Finding the biaxial strain in the (110) plane at which SnO2 (rutile) reaches a set band gap

At which biaxial strain in the (110) plane does the band gap of SnO2 (rutile) reach 11.74 eV, within 0.05 eV? I answer this with Hartree-Fock calculations in VASP. Before these calculations, I relaxed the crystal structures with r2SCAN. In this workflow I am limited to the settings 0, +1.2, +2.4 and +3.6 %.

At 0 %, the first calculation yields 12.07 eV.

Because the first run, at the end of the range, gave a value that was too high, I could only move in one direction. I chose +1.2 % and obtained 11.76 eV.

At +1.2 %, the result is 11.76 eV, which meets the target. The search took two runs.